For SnO2 (rutile), the band gap depends on the biaxial strain in the (100) plane. Using WC in FLEUR, we search for the biaxial strain in the (100) plane that gives 0.99 eV, within 0.01 eV. These calculations start from structures relaxed with HSE06. Consider only -0.75, 0, +0.75 and +1.5 %, since runs at any other setting are not possible here.

The first run, at 0 %, gives 1.07 eV.

Since the value is too high and one run does not fix the direction, a second point is taken at +1.5 %. It gives 0.91 eV.

From the last two runs, a linear estimate gives +0.75 %. The run at the nearest setting, +0.75 %, yields 0.99 eV.

This meets the target of 0.99 eV within the tolerance. The search ends after three runs.